## Finding the thickness of a film with (10-10) faces that gives KAgBr2 (P-3m1) the wanted minimum direct gap

At which thickness of a film with (10-10) faces does the minimum direct gap of KAgBr2 (P-3m1) reach 2.422 eV, within 0.020 eV? I ran PW91 calculations in SIESTA 5.4.2 to find out. Calculations were possible at 3.7, 7.3, 11 and 14.7 Å, and at no other settings.

Starting point 14.7 Å, result 2.321 eV. The value from the first run is too low, and that run used the end setting of the range. So the only settings worth trying are on the opposite side. With 7.3 Å the result is 2.614 eV. Target is somewhere between 7.3 Å and 14.7 Å. Next run at 11 Å: 2.416 eV. Good enough. The search ends here, after three runs in total.